Sought: a crystal among 9 crystals of space group I4/mcm with a lattice parameter a of 5.887 Å, to within 0.070 Å. Calculations use AM05 in VASP 6.6.1, one candidate after another.

Each candidate comes with a known mean atomic mass:

```
candidate  mean atomic mass (u)
Ni2C                       43.1
Al2Cu                      39.2
BaZrO3                     55.3
W2Ge                      146.8
W2Si                      131.9
Ni2B                       42.7
In2Cu                      97.7
CuAg2                      93.1
In2Ag                     112.5
```

The choice rests on earlier results for crystals of space group I4/mcm, in which a higher mean atomic mass mostly comes with a larger lattice parameter a. In2Ag comes first. Its lattice parameter a is 6.832 Å. Too high, so the search moves to a lower mean atomic mass. BaZrO3, at 55.3 u, gives 5.910 Å. This crystal is the one that was looked for, so the search ends here.